The question here is which biaxial strain in the (111) plane brings the maximum zone-centre phonon frequency without LO shift of CdF2 (fluorite) to 292.39 cm⁻¹ within 0.40 cm⁻¹. It is answered with PBE calculations in VASP 6.6.1. At settings other than -2, -1, 0, +1 and +2 %, no runs could be done.

A first run at 0 % results in 284.54 cm⁻¹.

Because the value is too low and one run gives no direction, a second calculation is done at −1 %. The result is 289.05 cm⁻¹.

From a straight line through the last two runs, the target should be reached near −1.7 %. The run at −2 %, the nearest available setting, gives 292.52 cm⁻¹.

This is within the tolerance, so the search ended after three runs.